### MnSn2 (I4/mcm): choosing the biaxial strain in the (100) plane to reach a given volume per atom

The question here is at which biaxial strain in the (100) plane the volume per atom of MnSn2 (I4/mcm) reaches 18.27 Å³, within 0.03 Å³. I answered it with PBEsol calculations in VASP. I could run the calculations only at the following settings: -2.25, -1.5, -0.75 and 0 %.

A first run at 0 % resulted in 18.71 Å³.

It is known that stretching a crystal usually gives it more volume. Because the current value was too high, this pointed to -1.5 % as the next setting, and the run there gave 18.28 Å³.

The result meets the target of 18.27 Å³ within the tolerance, which ended the search after two runs.